The task is to find, among 11 crystals that contain silver, a crystal with a mean nearest-neighbour distance of 2.46 Å within 0.02 Å. We calculate one candidate after another with PBE, using VASP 6.6.1. Each candidate comes with a known mean atomic mass, listed in the table below.

```json
[
  {"candidate": "AgPt", "structure": "Pmmn", "mean atomic mass (u)": 151.48},
  {"candidate": "AgSb3", "structure": "Cu3Au type", "mean atomic mass (u)": 118.29},
  {"candidate": "SmGa3Ag", "structure": "I-4m2", "mean atomic mass (u)": 93.48},
  {"candidate": "ZnInAg6", "structure": "P4/mmm", "mean atomic mass (u)": 103.43},
  {"candidate": "Ag3BO3", "structure": "R-3c", "mean atomic mass (u)": 54.63},
  {"candidate": "AgBr", "structure": "zinc blende", "mean atomic mass (u)": 93.89},
  {"candidate": "Ag6IClO2", "structure": "P4/mmm", "mean atomic mass (u)": 84.16},
  {"candidate": "Mg2ZnCdAgAu", "structure": "P3m1", "mean atomic mass (u)": 88.54},
  {"candidate": "Co3Ag5Ru2", "structure": "P-6m2", "mean atomic mass (u)": 91.83},
  {"candidate": "CuAg2Sb", "structure": "Pmm2", "mean atomic mass (u)": 100.26},
  {"candidate": "CsAg3O2", "structure": "P-3m1", "mean atomic mass (u)": 81.42}
]
```

Earlier results show a trend for crystals that contain silver. When their mean atomic mass is higher, their mean nearest-neighbour distance is mostly larger as well, so I let this guide the choice.

We begin the search with AgPt. Its mean nearest-neighbour distance comes out as 2.80 Å. With the result above the target, we turn to a lower mean atomic mass. The candidate AgSb3 has a mean atomic mass of 118.29 u and gives 3.31 Å. The result for AgSb3 moves away from the target, against the rule of thumb, so the mean atomic mass is not all that counts. We continue the search. To bring the result down, we look for a crystal with a lower mean atomic mass. Ag3BO3, at 54.63 u, gives 1.71 Å. A straight line through the last two results places the target at a mean atomic mass of about 84.47 u. Of the remaining candidates, Ag6IClO2 comes closest (84.16 u), and it gives 2.46 Å. That is close enough to 2.46 Å, and the search ends with this crystal.